# Strain along [001] under uniaxial stress and the volume per atom of Ba2LaNbO6 (C2/m)

Calculations with PET-OMAD-S in UPET 0.3.1 show at which strain along [001] under uniaxial stress the volume per atom of Ba2LaNbO6 (C2/m) comes to 16.16 Å³, within 0.01 Å³. We can compute results at -1.5, 0, +1.5 and +3 %, and at no other setting.

A first run at 0 % gives 16.09 Å³. The value so far is too low. It is known that stretching a crystal usually gives it more volume. The next run therefore used +1.5 % and gave 16.16 Å³. This is close enough to the target of 16.16 Å³. The search stops here.